# AlN (wurtzite): locating a target density as a function of biaxial strain in the (0001) plane

This search addresses the biaxial strain in the (0001) plane at which AlN (wurtzite) attains a density of 3.36 g/cm³ (tolerance 0.01 g/cm³), using VASP at the LDA level. Only the settings -1, 0, +1 and +2 % were accessible to the calculations.

At 0 %, a value of 3.31 g/cm³ is obtained.

The value obtained so far was too low. Since stretching a crystal usually lowers its density, the search was moved to -1 %, where 3.36 g/cm³ was obtained. The result falls within the tolerance, and the search was terminated at this point.